The task is to find, among 13 crystals that contain sodium, one with a band gap of 1.59 eV (within 0.20 eV). Candidates are calculated one by one using PBE in the unnamed code.

The candidates and their known mean atomic mass are as follows.

```
candidate             mean atomic mass (u)
Na2O (antifluorite)                   20.7
NaCNO (R3m)                           16.3
NaSbTeS (Pmm2)                        76.1
Na2AgBi3S6 (C2/m)                     81.1
NaLiH4Cl2O2 (Cmcm)                    13.7
NaSc3HgAs4 (P-43m)                    73.1
Na12In2CuAgO8 (Amm2)                  33.5
Na4SiGeS6 (Cm)                        32.1
Na3AuI4 (R-3m)                        96.7
Na2Ga (I4/mcm)                        38.6
KNaTaAsO6 (F-43m)                     41.4
NaInSnO4 (Pmc2_1)                     45.8
Na2GeO3 (Cmc2_1)                      27.8
```

For crystals that contain sodium, the mean atomic mass and the band gap have mostly moved in opposite directions in earlier results. So we pick candidates with that in mind. The search opens with Na2AgBi3S6, whose band gap is 0.88 eV. The result is too low. We move to NaSc3HgAs4, whose mean atomic mass is lower at 73.1 u, and get 0.60 eV. The result for NaSc3HgAs4 moved away from the target, against the rule of thumb. So the mean atomic mass is not all that counts. Since the result is too low, we turn to KNaTaAsO6, which has a lower mean atomic mass (41.4 u). It gives 2.02 eV. Drawing a straight line through the last two results, the target should lie near a mean atomic mass of 51.0 u. The closest remaining candidate is NaInSnO4 (45.8 u), which gave 1.52 eV. Found it after four runs. The search ends.